The aim here is to find, among 12 crystals of space group P4/mmm that contain oxygen, one with a bulk modulus of 174.7 GPa to within 2.0 GPa. Each candidate is calculated in turn using PBEsol in VASP 6.6.1. Earlier calculations give the formation energy of each candidate, as listed below.

```
candidate  formation energy (eV/atom)
CsKNb2O6                        -2.52
SrSn2PbO6                       -1.88
Lu2ScAlO6                       -3.12
CdCoO2                          -0.62
Sr2TiSnO6                       -2.79
FePbO2                          -1.00
Ba2MnCrO6                       -2.32
SrCaNb2O6                       -2.92
MgFeO2                          -1.67
BaCaTi2O6                       -3.21
Sr2HfPbO6                       -2.58
TiSnPb2O6                       -1.92
```

For crystals of space group P4/mmm that contain oxygen, a higher formation energy has mostly gone along with a lower bulk modulus in earlier results. That trend guides which candidate to try.

Starting with Ba2MnCrO6, the calculation gives 184.0 GPa. The last result is too high, which points to a crystal with a higher formation energy. For TiSnPb2O6, with -1.92 eV/atom, we get 175.8 GPa. That settles it: this is the crystal the search set out to find.